## Tuning the band gap of LuScSi2O7 (C2) by pressure

The pressure at which LuScSi2O7 (C2) has a band gap of 4.676 eV (tolerance 0.010 eV) is determined from a series of PBE calculations with VASP. Structures: relaxed with r2SCAN prior to the calculations reported here. Calculations are available only at 0, 2, 4 and 8 GPa.

Run 1: 8 GPa, result 4.929 eV. Run 1 was placed at a boundary setting and returned a value above the target. All remaining candidates lie on one side of it. The next run, at 4 GPa, returned 4.803 eV.

By a linear estimate from the two latest runs, the target lies at about 0.0 GPa. The run is made at 0 GPa, the nearest possible setting, and gives 4.672 eV. This meets the target within the tolerance. No further runs were made.

Runs are tabulated below in the sequence in which they were performed.

| pressure (GPa) | band gap (eV) |
|---|---|
| 8 | 4.929 |
| 4 | 4.803 |
| 0 | 4.672 |